**Elastic constant C11 across crystals of space group P-3m1: a targeted search**

With SevenNet-0 in SevenNet, 12 crystals of space group P-3m1 are calculated one at a time until an elastic constant C11 within 10.00 GPa of 365.46 GPa is found. For each candidate, the mean nearest-neighbour distance is already available from previous calculations, as follows.

| candidate | mean nearest-neighbour distance (Å) |
|---|---|
| Al6Co2Ni | 2.4212 |
| Co2RuSi6 | 2.3241 |
| TaNb2C3 | 2.2361 |
| AlGaCu2O4 | 1.8991 |
| Sr2ZrHfS6 | 2.6606 |
| ZnNiTe2 | 2.6762 |
| Ni2PtSi6 | 2.3401 |
| CoNiAsP | 2.3234 |
| Hf3Mo3C2N4 | 2.2479 |
| CuPdSn2 | 2.6885 |
| Hf2VCN2 | 2.2120 |
| Zr3CN2 | 2.3110 |

Within crystals of space group P-3m1, the mean nearest-neighbour distance and the elastic constant C11 have so far tended to move in opposite directions, those with a larger mean nearest-neighbour distance mostly having a lower elastic constant C11. This informs the selection.

The calculation of CuPdSn2, as first candidate, yields 100.04 GPa.

The result falls short of the target. The next candidate therefore has a smaller mean nearest-neighbour distance: Hf2VCN2 (2.2120 Å), which gives 366.79 GPa.

That identifies the crystal in question, and the search stops here.